This entry seeks the biaxial strain in the (001) plane at which ZrHfO4 (I4_1/a) has a mean nearest-neighbour distance of 2.0741 Å. A deviation of 0.0005 Å is accepted. The runs use PBE in CP2K 2026.2. Each run must use one of the settings 0, +1.5, +3 and +4.5 %.

At 0 % the result is 2.0511 Å.

The result up to now is too low. The relevant fact is that stretching a crystal usually moves its atoms apart. This points toward +3 %. At +3 % the value is 2.0725 Å.

The direction was right, the step too short. A run at +4.5 % goes further. The result is 2.0738 Å.

With 2.0738 Å, the run at +4.5 % lies within the tolerance. The search is complete after three runs.